# Matching a wanted formation energy among crystals that contain aluminium

There are 12 crystals that contain aluminium to choose from. We want one with a formation energy of -0.2398 eV/atom, give or take 0.0400 eV/atom. Each candidate is calculated in turn with LDA in CP2K 2026.2.

For each candidate, the volume per atom comes from earlier calculations. They are listed here.

```
candidate   structure  volume per atom (Å³)
Al3P2N           Imm2                 16.07
Al4GaP5           R3m                 19.95
Al3Sb2As         P3m1                 26.32
AlInS3       P6_3/mmc                 19.98
Y2ScAlN4         P4mm                 12.07
Al2Co           P-3m1                 12.83
YAl2Si2         P-3m1                 19.04
Al6Sb3As2P         Pm                 24.75
AlB2N3           Fmm2                 10.50
AlIn2AsP2       I-4m2                 23.94
Al2InSbP2       I-4m2                 24.18
AlGaAsN           R3m                 16.10
```

Earlier results for crystals that contain aluminium show a pattern. Those with a larger volume per atom mostly have a higher formation energy. This guides the choice of the next candidate.

We start with YAl2Si2. The result is -0.4289 eV/atom. The result is below the target. We turn to a crystal with a larger volume per atom: AlInS3, at 19.98 Å³. Its result is -0.8999 eV/atom. The rule of thumb fails for AlInS3. Its result lies further off. Clearly the volume per atom is not the only factor, so the search goes on. To bring the value up, we need a larger volume per atom. Al6Sb3As2P has 24.75 Å³ and gives -0.3362 eV/atom. Fitting a straight line to the last two results gives a volume per atom of about 25.57 Å³. So Al3Sb2As is next, at 26.32 Å³. Its result is -0.2621 eV/atom. So the search has found its crystal. It took four runs.